Ti3MoN2 (Imm2): finding the right biaxial strain in the (100) plane for a target mean nearest-neighbour distance

What biaxial strain in the (100) plane puts the mean nearest-neighbour distance of Ti3MoN2 (Imm2) at 2.0286 Å? Within 0.0009 Å is good enough. We try settings one by one with MACE-MPA-0 in MACE. We can't pick any setting we like. We can run at -3, -2, -1 and 0 %, and only there.

Let's begin at 0 %. We get 2.0477 Å. Right now we are too high. Here is the physics: stretching a crystal usually moves its atoms apart. That points to -1 %. The result is 2.0476 Å.

That step went the right way, but not far enough. So we go further, to -2 %. We get 2.0386 Å. Put a straight line through those two points. The target sits at roughly -3.1 %. We run -3 %, the nearest setting, and get 2.0288 Å. That is close enough to 2.0286 Å. The search is done after four runs.